## Determination of the biaxial strain in the (111) plane at which Cd4Te3Se (P-43m) attains a specified density

This record addresses the following question: at which biaxial strain in the (111) plane does the density of Cd4Te3Se (P-43m) reach 5.526 g/cm³, within 0.007 g/cm³? The answer is determined by calculations with PBE in GPAW 26.7.0. The search is restricted to the computed settings, namely -1, -0.5, 0, +0.5 and +1 %.

A first calculation at +0.5 % gives 5.495 g/cm³.

As stretching a crystal usually lowers its density, and the value obtained so far was too low, the search continued with 0 %. The result was 5.529 g/cm³.

This value lies within the tolerance of the target, and the search stops after two runs.